Dependence of the transverse strain of HfCrCuSe4 (P2/m) on strain along [001] under uniaxial stress

The aim is to find the strain along [001] under uniaxial stress at which the transverse strain of HfCrCuSe4 (P2/m) reaches -0.6 %, within 0.1 %. This is determined by calculations with PBEsol in VASP 6.6.1. Calculations can be carried out only at the following settings: -2, -1, +1 and +2 %.

The first run, at -2 %, gives 0.5 %.

At this stage the result was too high. It is known that a crystal that is stretched in one direction usually shrinks across it. Accordingly, the search moved to -1 %, where the calculated value was 0.3 %.

The change was in the right direction but insufficient. Continuing to +1 % gives -0.3 %.

The straight line through the two most recent points crosses the target at about +2.0 %. A run at +2 %, the nearest available setting, gives -0.6 %.

As this is within the tolerance of the target value, no further runs were made. The search required four runs.

In order of execution, the runs were as follows.

| strain (%) | transverse strain (%) |
|---|---|
| -2 | 0.5 |
| -1 | 0.3 |
| 1 | -0.3 |
| 2 | -0.6 |